Calculations with PBE+D3(BJ) in GPAW 26.7.0 are used to answer one question: at which strain along [1-100] under uniaxial stress does Pd3P2S8 (P-3m1) reach a density of 3.623 g/cm³, within 0.005 g/cm³? Only a fixed set of settings can be run: -3, -1.5, 0, +1.5 and +3 %.

At 0 %, the starting point, the value comes out as 3.648 g/cm³.

Here the result is too high. Since stretching a crystal usually lowers its density, we can tell where to look rather than guess. The next run uses +3 %, and it yields 3.596 g/cm³.

A linear estimate from the last two runs puts the target at about +1.4 %. The closest setting we can use is +1.5 %, and it gives 3.623 g/cm³.

That value is near enough to the target, so we stop after three runs.